We want to find the share of Ga replaced by In at which AlGa5P6 (Pm) has a band gap of 0.81 eV, give or take 0.02 eV. To get there, we run PBE in VASP 6.6.1. Keep in mind that the choices are 0, 40, 60, 80 and 100 %. We can't do a run at any other setting.

We start at 0 % and get 1.60 eV.

Here the first run already used the outermost setting and landed too high. With only one side left to try, we take 60 %, and the result is 0.97 eV.

From a straight line through the last two runs, the target should be around 75 %. We run at 80 %, the nearest available setting, and get 0.81 eV.

This is close enough to 0.81 eV, within the tolerance, so the search is done after three runs.